**Finding the pressure that gives SnBiSbS4 (I-4m2) its target density**

This search fixes the pressure for which SnBiSbS4 (I-4m2) reaches a density of 5.288 g/cm³, give or take 0.010 g/cm³. Calculations: PBE, Quantum ESPRESSO. The only settings we can calculate are 0, 1, 2 and 3 GPa.

The run at 3 GPa gives 5.577 g/cm³.

The current value is too high. Because pressure raises the density, the search continues with 1 GPa and gets 5.396 g/cm³.

Drawing a straight line through the last two points puts the target near -0.2 GPa. At 0 GPa, the nearest option, we obtain 5.294 g/cm³.

The result falls within the tolerance, and the search ends.